Searching crystals of space group C2/m for a chosen density

In this example, the question is which of 15 crystals of space group C2/m has a density of 4.3 g/cm³, within 0.2 g/cm³. We calculate the density for one candidate at a time, using PBE+D3 in CP2K 2026.2.

The following table shows the mean atomic mass of each candidate, known in advance.

| candidate | mean atomic mass (u) |
|---|---|
| Hg3Bi2S2Cl8 | 91.16 |
| AlCl3 | 33.33 |
| Lu2AlGaO6 | 54.26 |
| Sr3PbF8 | 51.84 |
| Al2O3 | 20.39 |
| GePbF8 | 43.18 |
| Se | 78.97 |
| AuSbS2 | 95.71 |
| Li2AlGaO4 | 21.82 |
| La5PN4 | 78.16 |
| InCuCl4 | 53.36 |
| ZnSnO3 | 46.42 |
| InAgCl4 | 60.75 |
| InAuCl4 | 75.60 |
| Bi4TeSe5 | 135.84 |

Since earlier results for crystals of space group C2/m show that a higher mean atomic mass mostly comes with a higher density, the mean atomic mass gives us a hint about where to look.

The first candidate is Sr3PbF8, and its density comes out as 5.0 g/cm³. The value lies above the target. A crystal with a lower mean atomic mass is therefore next: GePbF8, whose mean atomic mass is 43.18 u. It gives 5.2 g/cm³. Here GePbF8 breaks the rule of thumb, since its result lies further from the target. This shows that mean atomic mass is not everything, so we keep searching. Because the result is too high, we choose Li2AlGaO4, whose mean atomic mass of 21.82 u is lower. Its result is 4.3 g/cm³. Here we have found the crystal we wanted, after three runs.